We want to find the pressure at which the minimum optical phonon frequency of ZrNi2Si2 (I4/mmm) reaches 186 cm⁻¹, within 1 cm⁻¹. To answer this, we run calculations with PBEsol in VASP. Only the settings 0, 2.5, 5 and 7.5 GPa are open to us for calculations.

The search starts at 0 GPa, where the result is 172 cm⁻¹.
I start at one end of the range, and the result falls short. This leaves settings on one side only. With 5 GPa, the value becomes 182 cm⁻¹.
A linear estimate from the last two points puts the target at about 7.0 GPa. The closest setting available is 7.5 GPa, and it yields 186 cm⁻¹.
The result falls within the tolerance, so no further run is needed.